The task is to find which of 9 crystals of 5 elements has a band gap of 2.033 eV, to within 0.080 eV. Calculations with PBEsol in the unnamed plane-wave code give the band gap of one candidate at a time.

Previous calculations fix the formation energy of every candidate. The table below gathers these results.

```
candidate       structure  formation energy (eV/atom)
KLaScTaO6            P4mm                      −3.159
K2Ag2SiGeO6            C2                      −1.559
AlGaIn2AsP3            P1                      −0.310
ZnCuAgSiS4            I-4                      −0.534
AlGaIn2Sb3As           Cm                      −0.128
AlGa4InAs2P4           Cm                      −0.358
Na4Ag3AuTe2Se2       Fmm2                      −0.516
Ti3Ag2P6TeO24          R3                      −2.225
AlAgSiTeSe3            P1                      −0.422
```

Earlier results for crystals of 5 elements show that those with a higher formation energy mostly have a smaller band gap, and this guides the choice of the next candidate. First in line is Na4Ag3AuTe2Se2, with a calculated band gap of 0.000 eV. The result falls short of the target. We turn to a crystal with a lower formation energy, Ti3Ag2P6TeO24 with −2.225 eV/atom, and obtain 2.059 eV. This matches the target of 2.033 eV, and the search stops after two runs.